Which of 10 crystals that contain nickel has a mean nearest-neighbour distance of 1.9213 Å, within 0.0200 Å? We calculated the mean nearest-neighbour distance with PBEsol in GPAW, one candidate at a time. The candidates and their previously known mean atomic mass are as follows.

```
candidate  structure  mean atomic mass (u)
VCo2NiSi2     P2_1/m                    47
NiPt3Si4          Pm                    95
Ni2AuSb      Heusler                   109
NiS        rock salt                    45
La2NiO4       I4/mmm                    57
Al3NiRhIr       P4mm                    72
Ni5Ge3          C2/c                    64
InNiPdSn        P3m1                   100
Ni3SeO6           R3                    35
NiPtGe          Amm2                   109
```

Earlier results for crystals that contain nickel show that those with a higher mean atomic mass mostly have a larger mean nearest-neighbour distance. This trend was used to guide the choice among the candidates.

The calculation for La2NiO4, taken first, gives 2.1786 Å. Since the result is too high, Ni3SeO6, whose mean atomic mass is lower at 35 u, was calculated next, giving 1.9132 Å. This agrees with the target of 1.9213 Å within the tolerance, so this crystal is the one sought, identified after two runs.